Tuning the band gap of Li3AsO4 (Pmn2_1) through the biaxial strain in the (001) plane

At what biaxial strain in the (001) plane does the band gap of Li3AsO4 (Pmn2_1) reach 6.03 eV, within 0.01 eV? Calculations with HSE06@PBE in GPAW answer the question. These calculations start from structures relaxed with PBE. Runs were possible at a fixed set of values, namely 0, +0.5, +1 and +1.5 %.

A first run at +1.5 % returns 5.97 eV. Starting at one end of the range gave a value below the target. The search can now only go in one direction. It continues with +1 %. The result there is 6.00 eV. The last two runs define a straight line. It hits the target at roughly +0.50 %. At +0.5 %, the nearest setting, the value is 6.03 eV. It lies within the tolerance of the target. No further run is needed.

The table that follows sums up the runs, from first to last.

```
strain (%),band gap (eV)
1.5,5.97
1,6.00
0.5,6.03
```